Finding the pressure that gives SnGeSiC (Pmm2) a chosen mean nearest-neighbour distance

This example asks at which pressure the mean nearest-neighbour distance of SnGeSiC (Pmm2) equals 2.074 Å, to within 0.005 Å. We answer it by calculations in UPET with PET-OMat-S. Calculations are available only at the following settings: 0, 5, 10 and 20 GPa.

Our starting point is 0 GPa, which gives 2.131 Å. The value so far is too high. Since pressure usually brings the atoms closer together, the next setting should lie on the side this indicates, so we try 5 GPa. It gives 2.098 Å. Taking the last two runs and joining them with a straight line, we expect the target at roughly 8.6 GPa. The closest available setting, 10 GPa, gives 2.073 Å. The result lies within the tolerance, so no further runs are needed.